# Searching over the strain along [100] under uniaxial stress for a target volume per atom in TiNiMo2Si4 (Pm)

We wish to determine the strain along [100] under uniaxial stress that brings the volume per atom of TiNiMo2Si4 (Pm) to 13.69 Å³, to within 0.01 Å³. The calculations are made in GPAW with PBE. In the present case, a calculation can be run at -3, -2, -1 and 0 % only.

To begin with, we try -1 %, and the result is 13.76 Å³. The current value is too high. From physics we expect the following: stretching a crystal usually gives it more volume. Following this, we continue with -3 % and obtain 13.68 Å³. The result meets the target of 13.69 Å³ within the tolerance, and no further runs are needed. Interpolation between the runs places the exact value of 13.69 Å³ at about -2.75 %.